The target is a shear modulus of 84.76 GPa, with a tolerance of 2.00 GPa. We compute candidates from 9 crystals that contain tantalum one after the other, using SevenNet-0+D3(BJ) in SevenNet 0.13.0.

Before the search starts, we list the volume per atom of each candidate from earlier calculations.

```
candidate  structure  volume per atom (Å³)
SrTaSbO6       F-43m                  13.7
KTaO3           Cmmm                  13.6
LuTaO4          P2_1                  11.5
TaGaO4          C2/m                  12.7
Ta5NbO15          P1                  13.1
TaNbAl2O8         Cm                  12.0
TaBi3O7          P-1                  14.8
KTaO2       P6_3/mmc                  13.0
ScTaPb2O6       Amm2                  13.9
```

Among crystals that contain tantalum, a larger volume per atom has mostly gone together with a lower shear modulus in earlier results, and the search makes use of this. For ScTaPb2O6, the first candidate, we obtain a shear modulus of 46.69 GPa. Too low. Next comes TaNbAl2O8, with a smaller volume per atom of 12.0 Å³. We obtain 71.68 GPa. The result lies below the target. We move to a smaller volume per atom and choose LuTaO4 (11.5 Å³), which yields 86.13 GPa. That is within the tolerance, so the search has found its crystal.